The 12 crystals that contain zinc considered here are calculated one at a time with PET-OMat-S+D3(BJ) in UPET, until one gives a Debye temperature of 204.7 K within 6.0 K.

Earlier calculations give the volume per atom of every candidate, as set out in the following table.

```json
[
  {"candidate": "Mg3Zn3Te2Se4", "structure": "Cm", "volume per atom (Å³)": 26.230},
  {"candidate": "ZnTe", "structure": "wurtzite", "volume per atom (Å³)": 28.218},
  {"candidate": "Mg5Zn3Te2Se6", "structure": "P1", "volume per atom (Å³)": 26.191},
  {"candidate": "Y2ZnS4", "structure": "spinel", "volume per atom (Å³)": 23.084},
  {"candidate": "Zr2TiZn3N6", "structure": "P31m", "volume per atom (Å³)": 11.718},
  {"candidate": "MgZn3Hg2Se6", "structure": "P31m", "volume per atom (Å³)": 25.328},
  {"candidate": "MgZn2SeS2", "structure": "P3m1", "volume per atom (Å³)": 21.456},
  {"candidate": "Zn3TeS2", "structure": "P3m1", "volume per atom (Å³)": 22.220},
  {"candidate": "Zn2TeSe", "structure": "Pm", "volume per atom (Å³)": 25.327},
  {"candidate": "MgZn2Cd3Hg2Te8", "structure": "C2", "volume per atom (Å³)": 32.825},
  {"candidate": "ZnCd2Te3", "structure": "I-4m2", "volume per atom (Å³)": 32.423},
  {"candidate": "MgZn2HgSe2S2", "structure": "P1", "volume per atom (Å³)": 23.258}
]
```

The choice is guided by earlier results for crystals that contain zinc, in which a larger volume per atom is mostly accompanied by a lower Debye temperature.

1. Starting with Zn3TeS2, one obtains 281.2 K.
2. With the result above the target, Mg3Zn3Te2Se4 follows, having a volume per atom of 26.230 Å³, which is larger. Its result is 223.8 K.
3. Drawing a straight line through the two latest results gives a volume per atom of roughly 27.564 Å³. ZnTe, with 28.218 Å³, is nearest among those remaining and returns 207.8 K.

The result falls within the tolerance of the target, so this is the crystal being sought.